# Finding a wanted volume per atom among crystals of three elements

I have 10 crystals of three elements to choose from and want one with a volume per atom of 14.3 Å³, within 0.9 Å³. The volume per atom is calculated with LAK in VASP, candidate by candidate. I do not need to calculate the mean atomic mass. It is known for all candidates and listed here.

| candidate | mean atomic mass (u) |
|---|---|
| ScTaO4 (P-4m2) | 48 |
| Ca3GeN (Pm-3m) | 41 |
| CaCo2Ge2 (I4/mmm) | 61 |
| BeSeO4 (I-4) | 25 |
| Ru4SiGe3 (R3) | 81 |
| Sc3AlN4 (P-43m) | 27 |
| Li2AuSn (F-43m) | 82 |
| SiSn2Pb (Pmm2) | 118 |
| K2IBr (P4/mmm) | 71 |
| Sc2AsS (R-3m) | 49 |

Earlier results for crystals of three elements show that those with a higher mean atomic mass mostly have a larger volume per atom. I use this to guide my choice.

I start with Ca3GeN, whose volume per atom comes out as 22.5 Å³. To bring the value down, I go to a crystal with a lower mean atomic mass: BeSeO4 (25 u). It gives 12.9 Å³. The linear estimate from the last two results is a mean atomic mass of about 27 u. Among the remaining crystals, Sc3AlN4 with 27 u is nearest, and its result is 13.7 Å³. This is the crystal I was looking for, so the search ends here.